# In search of the right strain along [001] under uniaxial stress: the volume per atom of HfO2 (P4_2/nmc)

Using LDA in GPAW, I looked for the strain along [001] under uniaxial stress at which the volume per atom of HfO2 (P4_2/nmc) equals 10.846 Å³ to within 0.020 Å³. I could only run the calculations at -1.5, 0, +1.5 and +3 %, so the answer has to come from those settings.

The first calculation, at 0 %, comes out at 10.594 Å³. So far the value was too low. It is well established that stretching a crystal usually gives it more volume, so the next setting to try was +3 %, and it gave 10.835 Å³. This is within the tolerance, so the search is over.